Target: a formation energy of -2.1331 eV/atom, within 0.0800 eV/atom. Candidates: 8 crystals of space group Fm-3m. Each is calculated in turn with PBE in VASP. Input data: the mean nearest-neighbour distance of each candidate, from earlier calculations.

```
candidate   mean nearest-neighbour distance (Å)
Cs2CdHgCl6                                2.892
LiPt7                                     2.775
Mg7Mn                                     3.119
Sr2NbAuO6                                 2.180
Sr2ZnReO6                                 2.129
Sr2TiSnO6                                 2.151
Ca2AgOsO6                                 2.135
WMo3                                      2.744
```

For crystals of space group Fm-3m, earlier results link the mean nearest-neighbour distance to the formation energy. A larger mean nearest-neighbour distance mostly means a higher formation energy. Candidates are chosen accordingly.

The first calculation is for Sr2TiSnO6. The result is -2.6763 eV/atom. The last result is too low. A crystal with a larger mean nearest-neighbour distance is next. This is Sr2NbAuO6, with a mean nearest-neighbour distance of 2.180 Å. It gives -2.0796 eV/atom. The condition is fulfilled by this crystal. No further candidates are examined.